The question: at which biaxial strain in the (110) plane does the band gap of GeO2 (rutile) reach 1.248 eV, within 0.020 eV? Calculations with LDA in FLEUR answer it. The geometries come from an earlier relaxation with PBEsol. Only the settings 0, +0.5, +1 and +1.5 % are open to us.

The first run, at +1.5 %, gives 1.127 eV.

The first run used an extreme setting. Its value is too low. Only settings on one side remain. The next run uses +1 %. It gives 1.251 eV.

With 1.251 eV at +1 %, the target of 1.248 eV is met. The search ends after two runs.

Exactly 1.248 eV would correspond to about +1.012 %, interpolated between the runs.